## Finding the biaxial strain in the (001) plane that gives ScAlN2 (P4/nmm) a chosen volume per atom

This section looks for the biaxial strain in the (001) plane at which ScAlN2 (P4/nmm) has a volume per atom of 10.236 Å³. A deviation of 0.020 Å³ is allowed. The calculations use r2SCAN in VASP 6.6.1. The calculations can only be done at 0, +0.8, +1.6 and +2.4 %.

The first calculation is at +2.4 %. The result is 10.350 Å³. So far the result is too high. Since stretching a crystal usually gives it more volume, the next setting should be +0.8 %. The run with +0.8 % gives 10.125 Å³.

I drew a straight line through the last two results. It meets the target at about +1.59 %. The nearest setting is +1.6 %, which gives 10.236 Å³. The result of 10.236 Å³ is within the tolerance. So the target is reached at +1.6 %. The search needed three runs.